At which share of Al replaced by Ga does the band gap of AlN (zinc blende) reach 2.66 eV, within 0.09 eV? I answer this with PBE calculations in the unnamed plane-wave code. I can run calculations only at the following settings: 0, 25, 50, 75 and 100 %.

Run one, at 0 %: 3.31 eV. My first run used the setting at one end of the range, and its result came out too high. That leaves only settings on one side, so I ran 50 % next, which gives 2.65 eV. This result lies within the tolerance of the target, and I stop after two runs. I estimate by interpolation that exactly 2.66 eV corresponds to about 49.2 %.